## Tuning the maximum zone-centre phonon frequency without LO shift of Ca4As2O (I4/mmm) by strain along [001] under uniaxial stress

We seek the strain along [001] under uniaxial stress that brings the maximum zone-centre phonon frequency without LO shift of Ca4As2O (I4/mmm) to 433.09 cm⁻¹. The tolerance is 0.50 cm⁻¹. Calculations use PBEsol in VASP. Calculations are available only at -1, 0, +1 and +2 %.

We start at 0 %. This gives 429.86 cm⁻¹.
The result is too low. To find the direction, we run at +1 % and obtain 432.85 cm⁻¹.
The target is reached within the tolerance. In total, two runs were made.